### The biaxial strain in the (0001) plane that gives KYS2 (R-3m) a chosen electronic permittivity

We seek the biaxial strain in the (0001) plane for which the electronic permittivity of KYS2 (R-3m) equals 4.736 within 0.009. The calculations are done with PBE using the unnamed code. Calculations could be carried out at -3, -1.5, 0, +1.5 and +3 % and at no other settings.

Run one is at −1.5 %, with a result of 4.824.

The target is lower than this. A second point at +1.5 % is taken to find the direction. It returns 4.735.

The tolerance is met, and the search stops after two runs.

By interpolation, the setting for exactly 4.736 is about +1.47 %.